### Screening crystals that contain aluminium for a given formation energy

Problem: which of 14 crystals that contain aluminium has a formation energy of -0.413 eV/atom within 0.020 eV/atom? The formation energy is calculated one candidate at a time with PBE+D4 in CP2K.

Known volume per atom of the candidates (earlier calculations):

| candidate | volume per atom (Å³) |
|---|---|
| Al6Sb3AsP2 (Pmm2) | 24.88 |
| Al2GaSb2As (P3m1) | 27.13 |
| Al3Ga4As3N4 (Cm) | 15.22 |
| AlGa2In3N6 (P31m) | 13.45 |
| AlGa2In3Sb6 (P31m) | 32.10 |
| Al2SbAs (P-4m2) | 25.93 |
| Al2AsP (P-4m2) | 21.49 |
| Al3Ga2InP6 (Cm) | 21.08 |
| Al3Ga2InAs2P4 (Cm) | 21.98 |
| Al3Ga4P3N4 (Cm) | 14.42 |
| Al3Ga4Sb3N4 (Cm) | 16.60 |
| AlIn2Sb2N (P3m1) | 25.98 |
| Al2In2BiSbAs2 (Pmm2) | 29.41 |
| AlIn2Sb2As (P3m1) | 30.96 |

Among crystals that contain aluminium, a larger volume per atom has in earlier results mostly gone with a higher formation energy. The choice of candidates follows this rule. The first candidate is Al3Ga2InP6, with a formation energy of -0.461 eV/atom. The result falls short of the target. The next candidate has a larger volume per atom: Al3Ga2InAs2P4 (21.98 Å³), giving -0.413 eV/atom. The tolerance is met, and this crystal is the one looked for. The search took two runs.